Finding the biaxial strain in the (11-20) plane that gives TaVC2 (P-6) a chosen strain normal to the plane

This search uses PBE in VASP 6.6.1 to find the biaxial strain in the (11-20) plane at which TaVC2 (P-6) reaches a strain normal to the plane of −3.48 % within 0.40 %. The calculations can only be run at the following settings: -2.4, -1.2, +1.2 and +2.4 %.

Our first calculation is at −2.4 %. The result is 4.03 %. The result so far is too high. Since a crystal that is stretched in a plane usually gets thinner across it, the next setting should lie on the side that corrects this, so we ran +1.2 %, which gave −1.58 %. From a linear estimate based on the last two runs, about +2.4 % should reach the target. The closest setting available is +2.4 %, giving −3.49 %. That is what we were looking for. The run at +2.4 % gives −3.49 %, and the search is finished after three runs.